Goal: find which of 11 crystals of two elements has a volume per atom of 16.14 Å³, within 0.60 Å³. We calculate the volume per atom one candidate at a time with PBE in the unnamed code.

Known beforehand for all candidates, the mean atomic mass is:

```
candidate           mean atomic mass (u)
Be2Tl (I4/mmm)                      74.1
In2O (I4/mmm)                       81.9
KMo2 (Pnnm)                         77.0
SnO2 (P3_121)                       50.2
LaS (rock salt)                     85.5
W2Si3 (Cmmm)                        90.4
Ga4O (P6/mmm)                       59.0
Ti2Cl (P6_3/mmc)                    43.7
GdSi3 (Cu3Au type)                  60.4
B3N2 (R-3m)                         12.1
Fe3Co2 (P-3m1)                      57.1
```

Earlier results for crystals of two elements show that those with a higher mean atomic mass mostly have a larger volume per atom. This guides the choice of candidates.

We start with KMo2 and get 21.31 Å³.

Since the value is too high, we try Fe3Co2, which has a lower mean atomic mass (57.1 u). Result: 10.63 Å³.

We fit a straight line to the last two results and find a mean atomic mass of about 67.4 u. Among the rest, Be2Tl (74.1 u) is nearest. It gives 16.14 Å³.

This crystal is the one the search looks for, so it stops here.